For ZrTi3Si2Ge2 (Pm), what pressure gives a change in volume per atom of -3.2 % within 0.3 %? Calculations with CHGNet 0.3.0, done in the chgnet package, will tell us. Keep in mind that the search is limited to the settings 4, 8, 12 and 16 GPa, because runs can only be carried out at these.

The first run, at 16 GPa, gives -9.7 %. We started at the edge of the range of settings. That result was too low, which left only the settings on one side as candidates. Of these, 8 GPa came next, with a result of -5.5 %. A straight line through the last two runs reaches the target at about 3.6 GPa. The nearest available setting is 4 GPa, which gives -3.2 %. This result meets the target within the tolerance, so we stopped the search at this point.